Among 9 films that contain titanium, we look for one with a density of states near the Fermi level of 1.40 states/eV per atom, to within 0.01 states/eV per atom. Candidates are calculated one after another with LDA in GPAW. The table gives the mean nearest-neighbour distance of the candidates, taken from earlier calculations.

| candidate | crystal structure | film | mean nearest-neighbour distance (Å) |
|---|---|---|---|
| TiSiGe(010) | Fdd2 | 10.7 Å | 2.5466 |
| NaTiAsCl(11-20) | R3m | 5.2 Å | 2.4677 |
| TiMoSi4(110) | F222 | 6.0 Å | 2.4292 |
| TiCu(110) | P4/mmm | 9.3 Å | 2.5580 |
| TiSi2(001) | Cmcm | 7.1 Å | 2.4369 |
| ZrTiSi2(010) | Pmc2_1 | 10.2 Å | 2.4881 |
| TiSi(010) | Pnma | 7.2 Å | 2.4201 |
| ZrTiSi3Ge(100) | C2 | 4.3 Å | 2.4801 |
| TiN(001) | rock salt | 10.4 Å | 2.0454 |

For films that contain titanium, earlier results indicate that the density of states near the Fermi level is mostly higher where the mean nearest-neighbour distance is larger. The choice of candidates follows this trend.

TiSi2(001) is calculated first and gives 0.45 states/eV per atom.

The value is below the target. The next candidate, TiCu(110), has a larger mean nearest-neighbour distance of 2.5580 Å and yields 1.40 states/eV per atom.

The tolerance is met, and the search ends with this crystal.